### Search of crystals that contain boron for a crystal of given volume per atom

Which of 9 crystals that contain boron has a volume per atom of 10.1 Å³, within 0.2 Å³? I calculate the volume per atom one candidate at a time with PBE in VASP.

Below, I list the known mean atomic mass of every candidate.

| candidate | mean atomic mass (u) |
|---|---|
| Al3B2N (Cmmm) | 19.4 |
| Sr2SnB6 (Fm-3m) | 39.9 |
| SiGeB (P6/mmm) | 37.2 |
| TiB4 (P-43m) | 18.2 |
| B3F2 (P-3m1) | 14.1 |
| Cr3B4 (F-43m) | 28.5 |
| BP (rock salt) | 20.9 |
| SiB5 (P3m1) | 13.7 |
| Sc3B2Br3 (P-6m2) | 49.5 |

I rely on a trend from earlier results for crystals that contain boron: those whose mean atomic mass is higher mostly have a volume per atom that is larger.

My first run is for SiGeB. The volume per atom is 13.5 Å³.

The result is above the target. Next is Cr3B4, whose mean atomic mass is lower at 28.5 u. It gives 11.0 Å³.

Too high. I pick BP, with a lower mean atomic mass of 20.9 u, and get 10.1 Å³.

The result is close enough to 10.1 Å³. I take this crystal as the answer.